The task is to find the biaxial strain in the (100) plane at which PtS (P4_2/mmc) has an in-plane stress of 4.306 GPa, to within 0.900 GPa. The calculations use PBEsol in GPAW. Keep in mind that runs are possible only at -3, -1.5, +1.5 and +3 %.

We start at -3 % and obtain -10.213 GPa. At this point the value is too low. Recall that more stretching needs more tensile stress. Following this, we move to -1.5 %, which gives -4.837 GPa. A linear estimate from the last two runs puts the target near +1.1 %. We run at +1.5 %, the closest available setting, and get 4.329 GPa. This matches the target of 4.306 GPa within the tolerance, so the search stops after three runs.